### Selection from crystals that contain gallium by minimum direct gap

The search covers 11 crystals that contain gallium, with a target minimum direct gap of 0.75 eV and a tolerance of 0.03 eV. Calculations are made with PBE+rVV10L in VASP 6.6.1, one candidate at a time. Relaxation of the crystal structures had been carried out with PBE+D3(BJ) in advance. For each candidate, the known mean atomic mass is given in the following table.

```
candidate,mean atomic mass (u)
GaTe (P-6m2),98.66
GaTe (C2/m),98.66
GaTlS2 (P-6m2),84.56
GaS (P6_3/mmc),50.89
Ga2SeS (R3m),62.62
Ga4TeSe3 (P3m1),80.43
GaInSe2 (Cm),85.62
Ga2TeSe (R3m),86.50
Ga4Se3S (P3m1),68.48
GaIn3Se3S (P3m1),85.39
GaSe (P6_3/mmc),74.35
```

For crystals that contain gallium, earlier calculations indicate that the minimum direct gap is mostly smaller where the mean atomic mass is higher. Candidates are selected with this in mind.

1. First, GaTe (P-6m2) is calculated. Its minimum direct gap is 0.39 eV.
2. Too low. A lower mean atomic mass is chosen next, that of GaIn3Se3S (85.39 u), which yields 0.40 eV.
3. This is too low, so a crystal with a lower mean atomic mass is taken next: GaSe, with 74.35 u. It gives 0.77 eV.

This crystal is therefore the one that was sought, and the search ends.